Finding the pressure that gives ZnSiAs2 (I-42d) a chosen density

We seek the pressure at which ZnSiAs2 (I-42d) has a density of 4.53 g/cm³, to within 0.01 g/cm³, and we use SevenNet-0 in SevenNet 0.13.0 to find it. We can run the calculation only at 0, 0.5, 1, 1.5 and 2 GPa.

The search opens with a run at 1 GPa. It yields 4.57 g/cm³. The value so far is too high. Since pressure raises the density, the next run moves to 0 GPa, which gives 4.50 g/cm³. From a linear estimate through the last two points, the target lies at about 0.43 GPa. At 0.5 GPa, the closest available setting, the calculation gives 4.53 g/cm³. This meets the target 4.53 g/cm³ within the tolerance and ends the search after three runs.

The table below collects the runs just described and keeps the order in which they were carried out.

```json
[
  {"pressure (GPa)": 1, "density (g/cm³)": 4.57},
  {"pressure (GPa)": 0, "density (g/cm³)": 4.50},
  {"pressure (GPa)": 0.5, "density (g/cm³)": 4.53}
]
```